Here is the search for a formation energy of -0.7423 eV/atom, within 0.0500 eV/atom, among 11 crystals that contain sodium. The formation energy was calculated for one candidate at a time, with MACE-MPA-0 in MACE.

The candidates' volumes per atom, from calculations done earlier, are set out in this table:

| candidate | volume per atom (Å³) |
|---|---|
| CsRbNa4B2O6 (Pmm2) | 14.73 |
| Na2BiSbSe4 (Imma) | 26.99 |
| NaBiO2 (P2_1/m) | 19.81 |
| Na3Li3Sb2 (P3m1) | 24.56 |
| Na2SnPbO4 (P-6m2) | 16.23 |
| Ba2NaIO6 (Fm-3m) | 15.18 |
| Na2GeTeO6 (R3) | 12.55 |
| CsNaI2 (P-3m1) | 46.23 |
| NaLiTa2Se6 (R3) | 24.03 |
| NaLiHf4Bi2O12 (Pm) | 13.20 |
| NaRu2BiO6 (R3) | 12.06 |

Among crystals that contain sodium, a larger volume per atom usually goes with a higher formation energy, at least in earlier results. That steered which candidates I picked.

The search began with NaLiHf4Bi2O12, giving -2.8471 eV/atom. Too low, so I moved to a crystal with a larger volume per atom, namely Na2BiSbSe4 (26.99 Å³), which gave -0.6949 eV/atom. This crystal fits the target, so no further candidates needed checking.